To find the biaxial strain in the (001) plane for which the band gap of Si2GeN4 (P2_1/m) equals 3.42 eV within 0.02 eV, we run a series of revPBE calculations in VASP 6.6.1. The crystal structures had been relaxed beforehand with PBE. Runs can be carried out at -2, -1, 0, +1 and +2 % but not in between or beyond these settings.

At 0 %, the starting point, the result is 3.53 eV. This is too high, and a single run does not show which way to go, so a second run follows at -2 %. It gives 3.70 eV.

A straight line through the last two runs reaches the target at about +1.3 %. The nearest available setting is +1 %, which gives 3.41 eV. With the result inside the tolerance around the target of 3.42 eV, the search is complete.